We have 10 crystals that contain selenium and want one whose mean nearest-neighbour distance is 2.4515 Å, give or take 0.0090 Å. The mean nearest-neighbour distance is calculated with VASP at the rev-vdW-DF2 level, one crystal at a time.

The following table gives the mean atomic mass of each candidate. These values are already known.

| candidate | structure | mean atomic mass (u) |
|---|---|---|
| Nb2W2SeS7 | P3m1 | 71.4 |
| In8Te2Se3S3 | Cm | 94.2 |
| Se2C | P6_3/mmc | 56.7 |
| NbGaTe2Se2 | P-6m2 | 96.0 |
| WMoTe3Se | Pm | 123.6 |
| Zr2HfVSe8 | P3m1 | 87.0 |
| Ge4TeSe2S | Pm | 76.0 |
| NbPtTe2Se2 | P3m1 | 116.9 |
| W2Sn2TeSe7 | P3m1 | 107.1 |
| GeSe2 | CdI2 type | 76.9 |

Earlier results for crystals that contain selenium show that those with a higher mean atomic mass mostly have a larger mean nearest-neighbour distance. We use this to guide our choice. First, NbPtTe2Se2: the calculation gives 2.6442 Å. That is too high, so we pick a crystal with a lower mean atomic mass: Zr2HfVSe8, whose mean atomic mass is 87.0 u. It gives 2.6460 Å. The result for Zr2HfVSe8 has moved away from the target, against the rule of thumb, so mean atomic mass is not all that counts. We carry on with the search. We are above the target, so we go to Se2C, whose mean atomic mass is lower at 56.7 u. This gives 2.3211 Å. Fitting a straight line to the last two results, we expect the target near a mean atomic mass of 68.9 u. We try Nb2W2SeS7, the nearest remaining candidate at 71.4 u, and get 2.4562 Å. This is close enough, so this crystal is our answer after four runs.